Calculations with PBEsol, run in GPAW 26.7.0, are used to find the pressure that brings the density of LaCoO3 (cubic perovskite) to 7.64 g/cm³, allowing 0.02 g/cm³ either way. The calculations can only be run at a fixed set of settings, however: 0, 2.5, 5 and 7.5 GPa.

At 5 GPa, the starting point, the result is 7.67 g/cm³.

So far the value is too high. Since pressure raises the density, the next setting to try is 2.5 GPa, which gives 7.58 g/cm³. Neither 2.5 GPa nor 5 GPa will do, although the target of 7.64 g/cm³ sits between their results. These are neighbouring settings, so nothing in between is available. The best that can be offered is 5 GPa, at 7.67 g/cm³, while a linear estimate places the ideal setting near 4.2 GPa.